This memo describes a search for the biaxial strain in the (0001) plane at which WMoN2 (P-3m1) has a mean nearest-neighbour distance of 2.188 Å, within 0.001 Å. Each run is a calculation with SevenNet-l3i5 in SevenNet. Calculations can be run only at the following settings: -1.5, -1, -0.5 and 0 %.

At 0 %, the first calculation gives 2.198 Å. With the result too high, the choice of the next setting follows from the fact that stretching a crystal usually moves its atoms apart. Running -1 % gives 2.189 Å. This is within the tolerance, so the search ends here after two runs.